The aim is to find the strain along [001] under uniaxial stress at which the band gap of MgCdW2O8 (P2) equals 3.538 eV to within 0.005 eV. I use r2SCAN calculations carried out with GPAW. For this question I was limited to 0, +1.2, +2.4 and +3.6 %.

A first calculation at 0 % results in 3.639 eV. I began at an extreme of the setting range and obtained a value above the target. That left settings on one side only, and I continued with +2.4 %, which yielded 3.584 eV. Following a straight line through the last two runs, the target should lie near +4.4 %. The nearest available setting, +3.6 %, gives 3.539 eV. This is close enough to 3.538 eV to meet the tolerance, and I stopped there.